# On the biaxial strain in the (001) plane required for a given band gap of Si3GeO8 (Immm)

At what biaxial strain in the (001) plane does the band gap of Si3GeO8 (Immm) reach 3.51 eV, to within 0.02 eV? This question is addressed here by calculations with PBEsol in GPAW. The set of settings at which calculations were possible is limited to 0, +0.75, +1.5 and +2.25 %.

The starting point is 0 %, for which the calculation returns 3.65 eV. A value that is too high at an extreme setting leaves only one direction open. Accordingly, +1.5 % was examined next, and it gave 3.35 eV. A straight line through the last two results reaches the target at about +0.70 %. The nearest available setting is +0.75 %, which gives 3.50 eV. This value meets the target of 3.51 eV within the tolerance, so no further runs are required.